# Finding the pressure that gives Zn2TeSe (P-4m2) the wanted band gap

This page tracks a search: what pressure brings the band gap of Zn2TeSe (P-4m2) to 1.205 eV, to within 0.010 eV? The calculations use AM05 in Quantum ESPRESSO 7.5. A relaxation with PBEsol provides the crystal structures for these calculations. We pick the answer from 0, 2, 4 and 6 GPa, because those are the only settings we can run.

We start at 0 GPa and get 0.990 eV.
We begin at the edge of the range and get a value that is too low. This leaves one direction open, so we continue with 4 GPa and obtain 1.150 eV.
Fitting a straight line to the last two runs puts the target near 5.4 GPa. We take 6 GPa, the closest setting, which yields 1.205 eV.
The result falls within the tolerance, and we stop after three runs.